Setting the minimum direct gap of MgBe3O4 (I-42m) through the biaxial strain in the (100) plane

Calculations with PBE0 in the unnamed code are used to find at which biaxial strain in the (100) plane the minimum direct gap of MgBe3O4 (I-42m) comes to 8.55 eV, within 0.01 eV. Before these calculations, all structures had been relaxed with r2SCAN. Runs are possible only at -1.5, -1, -0.5 and 0 %.

A first calculation at -1 % yields 8.52 eV. The value is too low, and the direction is not yet known. A run at -0.5 % gives 8.49 eV. A linear estimate from the last two runs puts the target near -1.50 %. We run at -1.5 %, the closest setting, and get 8.55 eV. This is within the tolerance, so the search ends.